At what biaxial strain in the (001) plane does the density of Cs2InAgCl6 (Fm-3m) come to 4.02 g/cm³, within 0.01 g/cm³? This is answered by calculations with PET-OMAD-S, carried out in UPET. Calculations exist at 0, +1.5, +3 and +4.5 %. Settings in between were not run.

At 0 %, the first calculation gives 4.16 g/cm³.

The current value is too high, and stretching a crystal usually lowers its density. The search therefore moves to +1.5 %, which gives 4.09 g/cm³.

The last two runs define a straight line that meets the target at about +3.0 %. The nearest setting available is +3 %, where the calculation gives 4.02 g/cm³.

That lies close enough to the target of 4.02 g/cm³, so no further runs are needed.